**Maximum lasting d-shell moment across crystals that contain silicon: search for a target value**

Using w2dynamics with PBEsol+DMFT, candidates from 10 crystals that contain silicon are calculated one by one until one has a maximum lasting d-shell moment of 0.224 μB within 0.007 μB. Geometries come from an earlier relaxation with r2SCAN. The DMFT results are for the paramagnetic state at 600 K. Each candidate's maximum instantaneous d-shell moment, known from earlier calculations, is shown in the table.

```
candidate      structure  max. instantaneous moment of a d shell (μB)
ZrTaVSi6              P2                                        1.855
TiCrSiC3            P3m1                                        2.224
Ru2SiGe             P2_1                                        1.447
Ni2Si       antifluorite                                        0.982
Ti2TaSi6            C222                                        1.631
Co3IrSi3Ge            R3                                        1.334
FeSi2             P4/mmm                                        1.573
NbWSiC              Pmm2                                        1.683
VWSi2C4             P3m1                                        1.675
VWSi2Ge2            Amm2                                        1.840
```

Among crystals that contain silicon, earlier results show that a larger maximum instantaneous d-shell moment mostly goes with a larger maximum lasting d-shell moment, and the choice follows this.

First up: Ti2TaSi6, with a maximum lasting d-shell moment of 0.085 μB. Too low. Turning to a larger maximum instantaneous d-shell moment, the next candidate is VWSi2C4 (1.675 μB), which gives 0.076 μB. Contrary to the rule of thumb, VWSi2C4 takes the result away from the target, showing that maximum instantaneous d-shell moment is not the whole story. Searching continues. With the value too low, VWSi2Ge2 is tried next for its larger maximum instantaneous d-shell moment of 1.840 μB. Result: 0.219 μB. That matches the target of 0.224 μB, so this is the crystal the search was looking for. Total: three runs.